Objective: find the strain along [0001] under uniaxial stress at which the minimum direct gap of SiC (wurtzite) reaches 4.014 eV within 0.020 eV. Each run is a PBEsol calculation in GPAW. Runs are available only at the following settings: -2.4, -1.2, 0, +1.2 and +2.4 %.

First run: setting 0 %, result 3.841 eV.

Since the value falls short of the target and a single point gives no slope, a run at −2.4 % follows. Result: 3.660 eV.

A straight line through the last two runs reaches the target at about +2.3 %. The nearest available setting is +2.4 %, which gives 4.001 eV.

This value lies within the tolerance around the target of 4.014 eV, so the search stops here.